### Search over biaxial strain in the (0001) plane for a target minimum direct gap of MoSeS (P3m1)

A search was made for the biaxial strain in the (0001) plane that brought the minimum direct gap of MoSeS (P3m1) to 1.123 eV, within 0.010 eV, using calculations with HSE06@PBE in GPAW. These calculations were performed on structures relaxed in advance with PBE+D3(BJ). The calculations were restricted to -0.5, 0, +0.5 and +1 %, and no other settings were available.

Starting at -0.5 %, the calculation gave a value of 1.261 eV.
Because the opening run sat at an extreme of the range and its result exceeded the target, the search continued from the one side left open. Setting 0 % was tried next and yielded 1.188 eV.
From a linear estimate based on the last two runs, the target was expected at about +0.45 %. The next run, at +0.5 %, gave 1.118 eV.
This met the target of 1.123 eV within the tolerance, and no further runs were made.